To determine at which biaxial strain in the (001) plane the mean nearest-neighbour distance of IrO2 (rutile) comes to 1.9350 Å (within 0.0030 Å), we performed a series of PET-OMAD-S calculations with UPET. Runs can be carried out only at -4.5, -3, -1.5 and 0 %, with no intermediate settings.

Starting at -4.5 %, we obtain 1.8956 Å.

So far the value is too low. It is known that stretching a crystal usually moves its atoms apart, and the search therefore continues with -1.5 %, for which we obtain 1.9335 Å.

With this result inside the tolerance, the search stops, having taken two runs in total.